## Finding the biaxial strain in the (001) plane that gives ZrTa5C6 (P2/m) a target mean nearest-neighbour distance

For ZrTa5C6 (P2/m) we ask which biaxial strain in the (001) plane gives a mean nearest-neighbour distance of 2.206 Å within 0.001 Å. The answer comes from a series of PBEsol calculations carried out in VASP 6.6.1. Only -3, -2, -1 and 0 % can be chosen as settings for a run.

The first run, at 0 %, gives 2.223 Å. So far the result is too high. We know that stretching a crystal usually moves its atoms apart, and this tells us which side to move to. The next setting is −2 %, and it gives 2.206 Å. Since this lies within the tolerance, we stop here.